The question is which biaxial strain in the (001) plane brings the band gap of La2LuYO6 (P2_1/c) to 4.405 eV, within 0.020 eV. Each run uses PBE in CP2K. Runs can be made at 0, +1, +2 and +3 % and at no other settings.

The first run, at 0 %, gives 4.679 eV. The first run used the extreme setting and gave a value that is too high, so only settings on one side remain. The next is +2 %, which gives 4.414 eV. That is close enough to 4.405 eV, within tolerance, so no further run is made.